# Tuning the mean nearest-neighbour distance of SrBiNO2 (I4/mcm) by pressure

Which pressure gives SrBiNO2 (I4/mcm) a mean nearest-neighbour distance of 2.2231 Å? The tolerance is 0.0030 Å. Runs with PBEsol in GPAW 26.7.0 settle this. Each run must use one of the settings 0, 2.5, 5 and 7.5 GPa.

The first run, at 0 GPa, gives 2.2324 Å. The result up to now is too high. The relevant fact is that pressure usually brings the atoms closer together. This points toward 5 GPa. At 5 GPa the value is 2.2037 Å. The last two runs define a straight line. It meets the target at about 1.6 GPa. At 2.5 GPa, the nearest setting, the value is 2.2172 Å. Between 0 GPa and 2.5 GPa there is no further setting. Their results enclose the target of 2.2231 Å. Each misses the tolerance. The best available result is 2.2172 Å, from 2.5 GPa. Interpolating linearly gives about 1.5 GPa for the target.

All runs described above appear in the following table. They are given in the order of execution.

```
pressure (GPa)  mean nearest-neighbour distance (Å)
0                                            2.2324
5                                            2.2037
2.5                                          2.2172
```